To identify which of 12 crystals of 5 elements reaches a mean nearest-neighbour distance of 2.14 Å within 0.03 Å, the mean nearest-neighbour distance is calculated candidate by candidate with r2SCAN as implemented in VASP. Each candidate's mean atomic mass, already known, is given in the table below.

```
candidate             mean atomic mass (u)
BaSrZrTiO6 (P4mm)                     46.0
Hg2GeSnAs3P (P1)                     106.0
AlGaIn2SbAs3 (Pmm2)                   84.1
Zn3SiGe2C3S3 (P31m)                   41.8
Zn2Ag4Si2S7O (P1)                     53.7
HfSiGePbO8 (P-1)                      51.2
MnFe2CoNi6Pd6 (I4mm)                  76.0
CuAgHgSnSe4 (Ama2)                   100.8
TiSi2Ge4SnO16 (Pmm2)                  32.1
Mg2ZnCd2HgO6 (Cm)                     52.9
KMnCO3F (P-6m2)                       24.7
HfAlGaMoO8 (Cm)                       41.6
```

In earlier results for crystals of 5 elements, crystals with a higher mean atomic mass were mostly found to have a larger mean nearest-neighbour distance, and this was taken into account in choosing the next candidate. The search is begun with TiSi2Ge4SnO16, giving 1.84 Å. This result is too low, so a crystal with a higher mean atomic mass is taken next: Zn2Ag4Si2S7O, with a mean atomic mass of 53.7 u. It gives 2.16 Å. The target of 2.14 Å is reached within the tolerance, and the search was completed after two runs with this crystal.